Se (P3_221): solving for the biaxial strain in the (0001) plane at a given minimum direct gap

For Se (P3_221), which biaxial strain in the (0001) plane brings the minimum direct gap to 0.65 eV, within 0.02 eV? Each trial is a PBE+D3(BJ) calculation in Quantum ESPRESSO 7.5. The available settings are 0, +0.8, +1.6 and +2.4 %. There are no runs at any other setting.

The first calculation, at +1.6 %, yields 0.68 eV. +0.8 % next, since the result is too high and a single run shows no direction. It gives 0.60 eV. +0.8 % and +1.6 % are neighbouring settings, and the target of 0.65 eV lies between their results. Neither result is within the tolerance, so no setting qualifies. The closest is +1.6 %, at 0.68 eV. A straight line between the two results reaches 0.65 eV at about +1.30 %.